To locate the biaxial strain in the (001) plane giving a mean nearest-neighbour distance of 2.5104 Å (within 0.0020 Å) for Si3Ge3Sn4 (Imm2), a series of PBEsol calculations was run in VASP 6.6.1. The grid of settings comprised -4.5, -3, -1.5 and 0 % only.

Starting at 0 %, we obtained 2.5393 Å.
The value obtained so far was too high. Since stretching a crystal usually moves its atoms apart, the next run used -1.5 %, which gave 2.5246 Å.
From the last two points, a linear estimate put the target at roughly -2.9 %. The closest setting, -3 %, was used next and gave 2.5107 Å.
The target was met at -3 %, where the calculation gave 2.5107 Å.